The question is at which pressure the density of Ta2WMoN4 (P3m1) reaches 13.81 g/cm³, within 0.02 g/cm³. Calculations with r2SCAN-L in VASP 6.6.1 answer it. Calculations are available only at 0, 2, 4 and 8 GPa, so the answer must be chosen from these settings.

At 0 GPa, the starting point, the result is 13.72 g/cm³. It is known that pressure raises the density. The present value is too low, so the search moves to 2 GPa and obtains 13.80 g/cm³. With this result inside the tolerance, the search stops.